### Finding the biaxial strain in the (0001) plane at which MgCdTeS (P3m1) reaches a wanted mean nearest-neighbour distance

At which biaxial strain in the (0001) plane does the mean nearest-neighbour distance of MgCdTeS (P3m1) reach 2.5579 Å, within 0.0020 Å? We answer this with PBE+SOC calculations in VASP 6.6.1. Runs can be performed at -3.6, -2.4, -1.2 and 0 %, but not at any intermediate setting.

Starting at 0 %, we obtain 2.5775 Å. So far the value is too high. We know that stretching a crystal usually moves its atoms apart, so the search continues with -1.2 % and obtains 2.5694 Å. Fitting a straight line to the last two runs gives about -2.9 %. Running at -2.4 %, the nearest setting, yields 2.5613 Å. We moved in the right direction but fell short, and try -3.6 % next. It gives 2.5535 Å. No available setting meets the tolerance. The neighbours -3.6 % and -2.4 % bracket the target of 2.5579 Å, and -2.4 % comes closest at 2.5613 Å. Linear interpolation puts the target near -2.9 %.

The table below lists all runs described above, in the order in which they were made.

```
strain (%)  mean nearest-neighbour distance (Å)
0                                        2.5775
-1.2                                     2.5694
-2.4                                     2.5613
-3.6                                     2.5535
```